At which biaxial strain in the (001) plane does the volume per atom of NbSi2 (Cmcm) come to 15.214 Å³, within 0.030 Å³? Calculations with PBEsol in the unnamed plane-wave code answer this. Calculations can be run only at the following settings: -1.2, 0, +1.2 and +2.4 %.

The search begins at 0 %. The result is 14.757 Å³.
So far the result is too low. It is known that stretching a crystal usually gives it more volume, and this points to +2.4 % as the next setting. That run gives 15.231 Å³.
That result is close enough to 15.214 Å³, and the search stops.